One candidate at a time, MACE-MPA-0 calculations in MACE give the longitudinal speed of sound of 16 crystals that contain tellurium until one reaches 6.57 km/s, within 0.10 km/s.

For each candidate, earlier calculations have already given the volume per atom:

| candidate | structure | volume per atom (Å³) |
|---|---|---|
| ZnHgTeS | P-4m2 | 28.1 |
| Zn3TeO2 | Cmc2_1 | 16.3 |
| Cu3PTe4 | I-42m | 26.3 |
| CrCoTeSe | P3m1 | 18.3 |
| NaLiGeTeO6 | R3 | 12.5 |
| Mg5Te4S | R3m | 32.0 |
| CoNi2TeO6 | R3 | 11.0 |
| MnCdTe2 | P-4m2 | 34.8 |
| Zn3CdTe2SeS | Pmm2 | 27.3 |
| Mg6CdTe5Se2 | R3m | 32.5 |
| Sc3ZrHf2FeTe2 | Amm2 | 21.4 |
| TeSO6 | R-3 | 9.9 |
| Zr6TiTe2 | P-62m | 21.9 |
| BaSrZnTeO6 | F-43m | 13.7 |
| Mg3PbTe2Se2 | Cm | 32.7 |
| Zn3Te2Se | Imm2 | 27.6 |

The choice rests on earlier results for crystals that contain tellurium. There, the longitudinal speed of sound is mostly lower where the volume per atom is larger. Starting with Mg5Te4S gives 4.15 km/s. Below target, so Zn3TeO2 is chosen for its smaller volume per atom of 16.3 Å³. It yields 4.44 km/s. The last result is below the target, so the search moves to a smaller volume per atom. TeSO6, with 9.9 Å³, gives 7.53 km/s. Joining the last two results by a straight line points to a volume per atom of roughly 11.9 Å³. NaLiGeTeO6 lies nearest with 12.5 Å³ and yields 4.58 km/s. The last two points suggest, on a straight line, a volume per atom of about 10.7 Å³. With 11.0 Å³, CoNi2TeO6 is the closest remaining choice, giving 6.56 km/s. Done in five runs: this crystal is the one that was looked for.